The question here: at what biaxial strain in the (001) plane does the volume per atom of Hf2TiNbN4 (Cmmm) reach 11.131 Å³, within 0.008 Å³? We answer it with SevenNet-0 calculations in SevenNet 0.13.0. Only the settings -0.5, 0, +0.5 and +1 % can actually be computed here.

A first run at +1 % comes out at 11.238 Å³.

The current value is too high. From physics, stretching a crystal usually gives it more volume, so the search moves on to +0.5 %. The result is 11.185 Å³.

Drawing a straight line through the last two results, we expect the target at about -0.01 %. At 0 %, the nearest setting we can use, the result is 11.134 Å³.

That is within the tolerance, so the search ends here after three runs.

All runs so far, listed in the order they were done:

| strain (%) | volume per atom (Å³) |
|---|---|
| 1 | 11.238 |
| 0.5 | 11.185 |
| 0 | 11.134 |